Calculations with PBEsol in VASP 6.6.1 serve to locate the strain along [001] under uniaxial stress at which Ba2ScTaO6 (P4/mmm) reaches a maximum zone-centre phonon frequency without LO shift of 776.49 cm⁻¹, within 2.00 cm⁻¹. Runs are possible at -1.5, -1, -0.5 and 0 % only, so the answer has to be one of these settings.

The first run, at 0 %, gives 750.58 cm⁻¹.

A value below the target came from the very first run, which used an extreme setting. Only the settings on the opposite side are left, and -1 % is tried next, giving 776.33 cm⁻¹.

That result lies close enough to 776.49 cm⁻¹, so no further run is needed.